Suppose we need the density of LaGaO3 (R-3c) to be 7.302 g/cm³, to within 0.040 g/cm³. At which share of Ga replaced by Al does that happen? Calculations with PBEsol in Quantum ESPRESSO can tell us. Before you choose, check which settings are available. The calculations exist only for 0, 25, 50, 75 and 100 %.

Starting at 50 %, the result is 6.939 g/cm³. This value is below the target, and one point alone does not show the direction to move. A second run at 75 % gives 6.756 g/cm³. Using a straight line through the two latest results, the estimate is about 0 %. The closest setting we can use is 0 %, and it yields 7.279 g/cm³. This result is close enough to the target of 7.302 g/cm³, and the search stops here after three runs.

Below, each run from the steps above appears once, in the same order as in the text.

| share replaced (%) | density (g/cm³) |
|---|---|
| 50 | 6.939 |
| 75 | 6.756 |
| 0 | 7.279 |